The minimum direct gap of SrTiO3 (cubic perovskite) is to be brought to 2.54 eV, within 0.01 eV, by choosing the shear strain between [110] and [001]. Each run is an r2SCAN+D3(BJ)-ATM calculation in the unnamed code. The runs are restricted to 0, +1.12, +2.25 and +3.38 %, and no other settings are available.

The first run, at +1.12 %, gives 2.59 eV. This is too high, and one run does not show which way to go, so a second run is made at 0 %. It gives 2.64 eV. Linearly, the target would lie at about +2.2 %. The closest setting available is +2.25 %. It gives 2.54 eV. That is close enough to the target, so we stop here.